Using PBEsol in GPAW, I search for the pressure at which the lattice parameter a of B6P (R-3m) equals 5.93 Å, within 0.01 Å. The settings at which I am able to carry out runs are 0, 5, 10 and 15 GPa.

My first run is at 0 GPa. The result is 5.97 Å. My result is too high at this point. Since pressure usually shortens the lattice parameters, the next setting should be 5 GPa. It gives 5.93 Å. With this I have reached 5.93 Å within the tolerance, after two runs in all.